The density of 11 crystals that contain silicon is not yet known. One with 8.915 g/cm³, within 0.200 g/cm³, is wanted. They are calculated one at a time with MACE-MPA-0 in MACE 0.3.16.

The mean atomic mass of each candidate is listed below. These values are already known.

| candidate | mean atomic mass (u) |
|---|---|
| Ti2SiC (Pmmn) | 33.96 |
| TiNiSi4 (P4/mmm) | 36.48 |
| CoSi (NiAs type) | 43.51 |
| Zn2Cu4SiGeS8 (C2) | 46.38 |
| Ni2Si (antifluorite) | 48.49 |
| Si2GeSnO8 (Pmmm) | 31.29 |
| Ni7Si2Sn2 (P3m1) | 64.04 |
| Si4GeSnN8 (Pm) | 29.70 |
| ZrSi4Ge2SnO16 (Cm) | 30.15 |
| YSc2GaSiO8 (Cm) | 31.12 |
| W2Mo2Si5Ge3 (Amm2) | 76.49 |

In crystals that contain silicon, mean atomic mass and density mostly rise together, according to earlier results. So a higher mean atomic mass points to a higher density. This guides the choice.

First comes Zn2Cu4SiGeS8, with a density of 4.100 g/cm³.

The result is below the target, so a crystal with a higher mean atomic mass comes next. This is W2Mo2Si5Ge3, with 76.49 u. Its result is 8.937 g/cm³.

Its value meets the target of 8.915 g/cm³. This is the crystal that was looked for.